The question here is the strain along [001] under uniaxial stress at which Sc2InN3 (P4/mmm) attains a volume per atom of 12.020 Å³, within 0.010 Å³, and it is answered by calculations with MACE-MPA-0 in MACE. Runs could be performed at 0, +1.5, +3 and +4.5 % and at no other settings.

To begin with, a run at +3 % gives 12.206 Å³. The value so far was too high. Since stretching a crystal usually gives it more volume, the next run moved to +1.5 %, which gave 12.109 Å³.

Drawing a straight line through the last two results puts the target near +0.1 %, so the next run is at 0 %, the closest setting available. It gives 12.016 Å³. The result falls within the tolerance, which concluded the search.